Calculations with PBEsol in VASP 6.6.1 were used to find the strain along [100] under uniaxial stress at which the transverse strain of BaSn2PbO6 (P4/mmm) is -0.235 %, within 0.020 %. There are no runs outside -1, -0.5, +0.5 and +1 %, so intermediate settings cannot be checked.

At -1 % the result is 0.253 %. Current result: too high. A crystal that is stretched in one direction usually shrinks across it, so the correction points one way, and -0.5 % is the next run. It gives 0.125 %. Fitting a line through the last two results puts the target near +0.91 %. I ran the nearest setting, +1 %: -0.242 %. The target was -0.235 %, and this result is within the tolerance, which ends the search.